Screening crystals that contain oxygen for a target shear modulus

Among 12 crystals that contain oxygen, we look for one with a shear modulus within 3.0 GPa of 90.4 GPa. Calculations with MACE-MPA-0 in MACE 0.3.16 are run for one candidate at a time. The formation energy of the candidates, from earlier calculations, is as follows.

```
candidate   structure  formation energy (eV/atom)
ScAlO3             R3                      -3.349
NaLiAg2O2        C2/c                      -0.922
Ba2BiAsO6       Fm-3m                      -2.071
Sr2GePbO6      P4/mmm                      -2.022
Ba3Hf2SnO9     P4/mmm                      -3.130
La2Ti2SO5      P4/mmm                      -3.000
KCeTiO4        P4/nmm                      -3.091
Sc2TeSeO           P1                      -2.000
BaAl2SnO6      P4/mmm                      -2.367
TaSbO5             P1                      -2.219
HfCd2O4          Pbam                      -2.213
Ti2GaCuO6          R3                      -2.407
```

For crystals that contain oxygen, earlier results show that formation energy and shear modulus mostly move in opposite directions: a higher formation energy usually means a lower shear modulus. The choice follows from this. The first candidate is ScAlO3, with a shear modulus of 96.2 GPa. This is too high, so the next candidate should have a higher formation energy: Ba3Hf2SnO9, with -3.130 eV/atom. It gives 91.6 GPa. No further crystals need to be checked, since this one is within the tolerance of the target.